Problem: find the biaxial strain in the (010) plane for which the in-plane stress of Sb4Te5Se (Cm) equals -0.346 GPa within a tolerance of 0.060 GPa. Calculations use LDA in CP2K. Consider only -1, -0.5, +0.5 and +1 %, since runs at any other setting are not possible here.

The first run, at -1 %, gives -0.673 GPa. The value so far is too low. Since more stretching needs more tensile stress, the next setting is -0.5 %. It gives -0.331 GPa. This lies within the tolerance, and the search ends. The exact value -0.346 GPa corresponds, by interpolation between runs, to about -0.522 %.